Which of 11 crystals that contain tin has a band gap of 2.308 eV, within 0.090 eV? This is answered by calculating the band gap of one candidate at a time, with WC in SIESTA 5.4.2. The calculations use structures that had first been relaxed with PBEsol.

For every candidate, the mean atomic mass is already known. It is given in the following table.

| candidate | structure | mean atomic mass (u) |
|---|---|---|
| Hg4SnSe5 | I4/mmm | 132 |
| CdGe2SnAs4 | Cm | 85 |
| TaCoSn2O6 | Fm-3m | 57 |
| PtSn3Se7S | Cm | 95 |
| Zn4SnSe5 | I4/mmm | 78 |
| Sr2TiSnO6 | I4/m | 44 |
| Cd4SnSe5 | I4/mmm | 96 |
| Mg6SnO7 | R-3m | 27 |
| NiCu2Sn | Amm2 | 76 |
| BaSrZrSnO6 | I4/mmm | 53 |
| ZrSnPb2O6 | I4mm | 72 |

Among crystals that contain tin, earlier results suggest that the band gap mostly falls as the mean atomic mass rises. The search uses this to choose the next candidate.

For the first candidate, PtSn3Se7S, the calculation gives 0.285 eV. Too low, so the next choice is BaSrZrSnO6, whose mean atomic mass is lower (53 u). The result is 2.338 eV. This crystal fits the search, and no further candidates are needed.